Which of 16 single layers has an ionisation energy of 8.99 eV, within 0.10 eV? We compute the ionisation energy one candidate at a time with HSE06@PBE in GPAW 26.7.0. Structures were relaxed beforehand with PBE. From earlier calculations, the candidates have the following band gaps:

| candidate | band gap (eV) |
|---|---|
| Ge2SnSb6Te12 | 1.0 |
| ZrHfSnS6 | 1.6 |
| YBiI6 | 3.9 |
| Si4Sn2As3P3 | 2.2 |
| HfSnS4 | 1.2 |
| CaH2O2 | 5.4 |
| Pt3Se4S2 | 2.1 |
| MgZnCl4 | 6.0 |
| Mg2ZnCl6 | 6.2 |
| Hg2WO4 | 4.0 |
| SnBrN | 2.2 |
| GeO | 3.7 |
| InBiS3 | 2.5 |
| Bi3SbSe6 | 1.2 |
| BiSb3Se6 | 1.1 |
| Bi2S2O | 1.3 |

Earlier results show that, for single layers, the ionisation energy is mostly higher when the band gap is larger. This guides which candidate comes next.

We start with Ge2SnSb6Te12, which gives 5.09 eV.

Since the value is too low, we pick Mg2ZnCl6 with its larger band gap (6.2 eV) and obtain 9.03 eV.

The target, 8.99 eV, is met within tolerance, so the search ends with this crystal after two runs.